At which biaxial strain in the (110) plane does the electronic permittivity of MgC2 (rutile) come to 4.30, within 0.01? We answer this with PBEsol calculations in Quantum ESPRESSO 7.5. Runs are possible only at -0.8, 0, +0.8 and +1.6 %.

At -0.8 %, the first run gives 4.33. Result of the first run: too high, at the end of the range of settings. The search therefore continues on the one remaining side, with 0 %, which gives 4.30. That lies within tolerance of the target of 4.30. The search ends after two runs.